Setting the pressure to reach a wanted mean nearest-neighbour distance for Ga2Fe3Co3C (P4mm)

The task: find the pressure at which Ga2Fe3Co3C (P4mm) has a mean nearest-neighbour distance of 2.166 Å, give or take 0.001 Å. Each trial is a PBE calculation run in Quantum ESPRESSO. For this exercise, a calculation can be done at 0, 1.5, 3, 4.5 and 6 GPa, but not in between or beyond these values.

The first run, at 6 GPa, gives 2.157 Å. So far the result is too low. Here it helps that pressure usually brings the atoms closer together. Following that, we move to 3 GPa, which gives 2.166 Å. This is within the tolerance, so the search ends here.